The task is to find the pressure that brings the change in volume per atom of Cd2AsCl (P3m1) to −12.5 %, within 0.6 %. Each run is a calculation with r2SCAN+D3(BJ) in VASP. Calculations are available only at the following settings: 1.5, 3, 4.5 and 6 GPa.

The first run, at 1.5 GPa, gives −4.9 %.
The value from the first run is too high. That run used the outermost setting, so nothing lies further in that direction. We therefore turn to 4.5 GPa, and obtain −14.6 %.
The target is enclosed by the runs at 1.5 GPa and 4.5 GPa. We therefore try 3 GPa, between them, and obtain −12.8 %.
The result is close enough to −12.5 %. The search is complete after three runs.